The task is to find, among 11 crystals that contain oxygen, a crystal with a bulk modulus of 35.1 GPa to within 5.0 GPa. Each candidate is calculated in turn with BEEF-vdW in VASP.

The table below gives the formation energy of each candidate, taken from earlier calculations.

```
candidate         structure  formation energy (eV/atom)
NbAlPb2O6             Fm-3m                      -2.216
CaBiAsO6               P312                      -1.573
Sr3InO                Pm-3m                      -1.337
Y3AlO                 Pm-3m                      -1.394
RuSiO4                 Cmmm                      -1.721
Y3GaO                 Pm-3m                      -1.431
ScAuO2                 R-3m                      -2.285
Y2Sc2O               P4/mmm                      -1.161
Y3InO                 Pm-3m                      -1.441
Sr2SiO4              I4/mmm                      -2.860
YGaO3      cubic perovskite                      -2.479
```

Among crystals that contain oxygen, a higher formation energy has mostly gone with a lower bulk modulus in earlier results, which helped direct the search.

The search starts with Sr2SiO4, for which the bulk modulus is 120.6 GPa.

With the result too high, the search moves to NbAlPb2O6, whose formation energy of -2.216 eV/atom is higher, and obtains 166.7 GPa.

With NbAlPb2O6, the result moves away from the target despite the rule of thumb, so the formation energy is not the only factor. The search goes on. To bring the result down, we choose a crystal with a higher formation energy, Sr3InO at -1.337 eV/atom, which gives 36.0 GPa.

Since this result lies within the tolerance, the crystal is the one sought, and no further candidates were needed.